# Determining the biaxial strain in the (110) plane needed for a given volume per atom of MgO2 (Pa-3)

In this example we ask at which biaxial strain in the (110) plane the volume per atom of MgO2 (Pa-3) reaches 9.57 Å³, within 0.01 Å³. We answer the question with calculations using PET-MAD-S 1.6 in UPET. In the present case, a calculation can be run at -0.5, 0, +0.5 and +1 % only.

A first calculation is made at 0 %. The result is 9.44 Å³.

Our result is too low, and we use what is known to decide the next step. As stretching a crystal usually gives it more volume, the appropriate setting is +0.5 %. With it we obtain 9.51 Å³.

The last two runs define a straight line, which crosses the target at approximately +0.93 %. At the nearest available setting, +1 %, we obtain 9.57 Å³.

This is within the tolerance of the target, so the search ends here after three runs.